Finding the biaxial strain in its plane that gives HfTaSn2S8 (single layer) a chosen film height

For HfTaSn2S8 (single layer), the question is at which biaxial strain in its plane the film height reaches 3.000 Å, within 0.005 Å. Calculations with PBEsol in VASP answer it one run at a time. The calculations can only be carried out at a fixed set of settings, namely -1.5, -0.75, 0, +0.75 and +1.5 %.

Starting at 0 %, the calculation returns 3.020 Å. Since the result lies above the target and one run says nothing about the trend, a second run follows at -1.5 %. The result is 3.069 Å. A straight line through the last two runs reaches the target at about +0.61 %. The nearest available setting is +0.75 %, which gives 2.999 Å. This result is within the tolerance, which brings the search to an end.

The table below lists every run described above, in the order in which it was carried out.

| strain (%) | height (Å) |
|---|---|
| 0 | 3.020 |
| -1.5 | 3.069 |
| 0.75 | 2.999 |